The search covers 10 crystals with the zinc-blende structure, with a target volume per atom of 28.497 Å³ and a tolerance of 0.700 Å³. Calculations are made with r2SCAN+D4 in the unnamed code, one candidate at a time. The candidates are listed with their known mean atomic mass.

```
candidate	mean atomic mass (u)
CuBr	71.72
ZnS	48.72
BP	20.89
BeS	20.54
InN	64.41
InSb	118.29
AlAs	50.95
SiC	20.05
MgSe	51.64
GaAs	72.32
```

For crystals with the zinc-blende structure, earlier calculations indicate that the volume per atom is mostly larger where the mean atomic mass is higher. Candidates are selected with this in mind.

The first candidate is BP, with a volume per atom of 11.548 Å³. Too low. A higher mean atomic mass is chosen next, that of CuBr (71.72 u), which yields 22.273 Å³. This is too low, so a crystal with a higher mean atomic mass is taken next: InSb, with 118.29 u. It gives 34.801 Å³. Since the value is too high, GaAs is calculated next for its lower mean atomic mass of 72.32 u. The result is 22.467 Å³. The search was ended without a match. From the results obtained and the rule applied in the search, the wanted crystal is expected to have a mean atomic mass between 72.32 u and 118.29 u, but none of the untried candidates falls in this range. The closest value was found for GaAs, at 22.467 Å³.